We want the density of WSiO5 (I4mm) to come to 4.66 g/cm³, give or take 0.01 g/cm³, and we look for the pressure that does this. Each run is a vdW-DF2 calculation in SIESTA 5.4.2. We can only run the calculation at the following settings: 0, 1.5, 3 and 6 GPa.

The starting run at 1.5 GPa comes out at 4.52 g/cm³.

The current value is too low, and since pressure raises the density, we choose 6 GPa for the next run. It yields 4.66 g/cm³.

Since this lies within the tolerance, we stop here.